Mean nearest-neighbour distance of AlInAg2Te4 (I-4) versus biaxial strain in the (001) plane: search for a target value

Target: a mean nearest-neighbour distance of 2.6955 Å for AlInAg2Te4 (I-4), within 0.0008 Å. The biaxial strain in the (001) plane is varied, and each run is calculated with r2SCAN in VASP 6.6.1. Calculations are available only at -1.6, -0.8, 0, +0.8 and +1.6 %.

The first run, at 0 %, gives 2.6992 Å. The result so far is too high. The search continues on the side indicated by the fact that stretching a crystal usually moves its atoms apart, with -0.8 % giving 2.6952 Å. This satisfies the target within tolerance, and the search ends.